**Finding the biaxial strain in the (001) plane at which Sr2HfSnO6 (I4/m) reaches a given volume per atom**

Consider Sr2HfSnO6 (I4/m). Calculations with PBEsol in GPAW 26.7.0 are used to find the biaxial strain in the (001) plane at which its volume per atom equals 13.19 Å³, to within 0.03 Å³. We are restricted to the settings -3, -2, -1 and 0 %, and no other runs can be performed.

The first run, at 0 %, gives 13.39 Å³. At this stage the value is too high. It is known that stretching a crystal usually gives it more volume, and so the setting -1 % should bring the value closer to the target. The run gives 13.20 Å³. This is within the tolerance of the target, so the search ends here.